The aim is to find, among 9 crystals of space group C2/m that contain boron, a crystal whose formation energy equals -0.3219 eV/atom to within 0.0400 eV/atom. Candidates are evaluated successively by LDA calculations with CP2K. Earlier calculations provide the mean nearest-neighbour distance for every candidate, as summarised in the following table.

| candidate | mean nearest-neighbour distance (Å) |
|---|---|
| CrNiB8 | 1.77 |
| GaB2N3 | 1.49 |
| CrFeB8 | 1.76 |
| B2PN | 1.55 |
| AlBP2 | 1.99 |
| MnCrB8 | 1.77 |
| AlBN2 | 1.52 |
| AlB2N3 | 1.49 |
| AlBAs2 | 2.07 |

The choice of the next candidate is informed by earlier results for crystals of space group C2/m that contain boron, in which the formation energy tends to be higher where the mean nearest-neighbour distance is larger.

Calculation of the formation energy of AlBN2, the first candidate, gives -1.1275 eV/atom. The result being too low, the search proceeds to AlBP2, whose mean nearest-neighbour distance of 1.99 Å is larger. It returns -0.2432 eV/atom. The value lies above the target. The next candidate, MnCrB8, has a smaller mean nearest-neighbour distance of 1.77 Å and gives -0.3403 eV/atom. This identifies the crystal sought, and no further candidates need to be examined.